The question is at which thickness of a hydrogen-capped film with (110) faces the band gap of SiC (zinc blende) reaches 2.9 eV. A tolerance of 0.1 eV is allowed. Calculations with r2SCAN in VASP answer it. The structures used here come from a relaxation with PBE. The available settings are 6.2, 9.3, 12.4 and 15.5 Å. No others can be used.

At 12.4 Å, the first run yields 2.2 eV. This is too low. One run does not show which way to go. A second run at 15.5 Å gives 2.1 eV. This moved away from the target. We turn around and try 6.2 Å. The value is 2.9 eV. This is close enough. The search is complete after three runs.